This search concerned the biaxial strain in the (001) plane needed for LaP (rock salt) to reach a density of 5.05 g/cm³, within 0.02 g/cm³. The density was calculated with RPBE, using SIESTA 5.4.2. Runs could be performed only at -2.4, -1.2, 0, +1.2 and +2.4 %.

A first run was made at -2.4 % and gave 5.15 g/cm³.
Because stretching a crystal usually lowers its density, and the value obtained so far was too high, the appropriate next setting was 0 %. It gave 4.96 g/cm³.
A linear estimate from the last two runs put the target at about -1.1 %, so the next run was made at the nearest available setting, -1.2 %. It gave 5.05 g/cm³.
That value was close enough to 5.05 g/cm³, and no further runs were made. In total the search took three runs.